Finding the strain along [100] under uniaxial stress that gives CdCu2SnSe4 (I-42m) the wanted volume per atom

We're searching for the strain along [100] under uniaxial stress that gives CdCu2SnSe4 (I-42m) a volume per atom of 25.229 Å³, plus or minus 0.007 Å³, by running SevenNet-l3i5 in SevenNet 0.13.0 at several settings. We can only run the calculation at a fixed set of settings, namely -3, -2, -1 and 0 %.

So first we try 0 %. That gives 25.376 Å³. The current value is too high. It is known that stretching a crystal usually gives it more volume. Following that, the next setting is -2 %, with a result of 25.282 Å³.

Using a straight line through the two latest runs, we'd expect the target at about -3.1 %. We run the nearest setting, -3 %, and get 25.232 Å³. So the result falls within the tolerance, and the search is finished after three runs.